PBEsol calculations in VASP 6.6.1 are used to find the share of Al replaced by Ga that gives AlN (wurtzite) a lattice parameter c of 5.139 Å. A result within 0.010 Å counts as a match. Runs are available only at 0, 25, 50, 75 and 100 %.

Starting at 0 % gives a value of 4.983 Å.

The first run sat at the edge of the available settings. It came out too low. Settings on only one side are left to try. The run with 50 % gives 5.095 Å.

The last two points, joined by a straight line, meet the target at about 70 %. The closest setting on offer is 75 %. There the value is 5.142 Å.

The result meets the target within the tolerance. No further runs are needed.